For Ga3InSe3S (P3m1), we look for the biaxial strain in the (0001) plane that gives a strain normal to the plane of -1.159 % within 0.100 %, using PBE+D3(BJ) calculations in GPAW 26.7.0. The setup permits runs at -1.6, -0.8, +0.8 and +1.6 %. No intermediate or further settings enter the calculation.

Starting at -1.6 %, we find 1.056 %. So far the value is too high. We know that a crystal that is stretched in a plane usually gets thinner across it. The next run therefore uses +0.8 % and returns -0.504 %. A straight line through the two latest runs points to about +1.81 %. The closest available setting, +1.6 %, returns -1.091 %. This lies within the tolerance, and the search ends after three runs.

The following table records each run in the sequence in which it takes place.

\begin{tabular}{lr}
\hline
strain (\%) & normal strain (\%) \\
\hline
-1.6 & 1.056 \\
0.8 & -0.504 \\
1.6 & -1.091 \\
\hline
\end{tabular}